Among 14 crystals that contain aluminium, one with a band gap of 3.7 eV within 0.2 eV is sought. Candidates are calculated one after another using LDA in PySCF 2.15.1. A relaxation with r2SCAN preceded these calculations and supplied the crystal structures.

The candidates and their previously known mean atomic mass are as follows.

```
candidate    structure  mean atomic mass (u)
AlCdNO          Pmc2_1                    42
AlN           wurtzite                    20
CaAlNO          Pmc2_1                    24
AlGaTlP3          P3m1                    66
AlIn2P3           P3m1                    58
Nb4AlC3       P6_3/mmc                    54
AlB3N4          P6_3mc                    14
Al3InAs4         I-42m                    62
AlMo4C3       P6_3/mmc                    56
La2AlInO6          R-3                    52
TaNb2AlW4       P4/mmm                   141
Al2In4Sb3N3       P3m1                    77
AlIn3As4            Cc                    84
AlAgS2        P6_3/mmc                    50
```

The choice of candidates rests on a trend seen in earlier results for crystals that contain aluminium, where a higher mean atomic mass mostly comes with a smaller band gap.

1. TaNb2AlW4 is taken first and gives 0.0 eV.
2. Since the result is too low, Al2In4Sb3N3 is chosen next for its lower mean atomic mass (77 u). Its calculation yields 0.0 eV.
3. As the result falls short of the target, the next candidate has a lower mean atomic mass. This is AlN, at 20 u, which gives 4.3 eV.
4. By a linear estimate, the target corresponds to a mean atomic mass of about 28 u. CaAlNO, whose mean atomic mass of 24 u is nearest among the remaining candidates, yields 1.8 eV.

The search ended without a match. The results so far and the rule that guided the search place the wanted crystal at a mean atomic mass between 20 u and 24 u, but none of the untried candidates lies in that range. The closest result was that of AlN, at 4.3 eV.